This search goes through 8 crystals of two elements looking for a maximum zone-centre phonon frequency without LO shift of 193.0 cm⁻¹ within 20.0 cm⁻¹. The maximum zone-centre phonon frequency without LO shift of each candidate comes from a separate PBEsol calculation in Quantum ESPRESSO.

Earlier calculations give the volume per atom of all candidates, collected in the following table.

| candidate | volume per atom (Å³) |
|---|---|
| B2O3 (P3_121) | 9.075 |
| Fe3Au (Cu3Au type) | 12.759 |
| Zn3In (Cu3Au type) | 16.779 |
| CdSe (wurtzite) | 28.233 |
| SnO2 (I4_1/amd) | 13.760 |
| NbW3 (Cu3Au type) | 16.451 |
| MgCd (Fd-3m) | 20.623 |
| LiF (rock salt) | 7.990 |

In earlier results for crystals of two elements, the maximum zone-centre phonon frequency without LO shift was mostly lower where the volume per atom was larger. We use that to pick the next candidate.

The first candidate is LiF, and its maximum zone-centre phonon frequency without LO shift comes out at 305.9 cm⁻¹. That is too high, so we move to a crystal with a larger volume per atom: B2O3, at 9.075 Å³. It gives 1454.8 cm⁻¹. For B2O3, the value went the wrong way despite the rule of thumb. The volume per atom does not tell the whole story. We need to come down, so we try CdSe, whose volume per atom of 28.233 Å³ is larger. The calculation gives 186.8 cm⁻¹. The result lies within the tolerance, which makes this crystal the answer.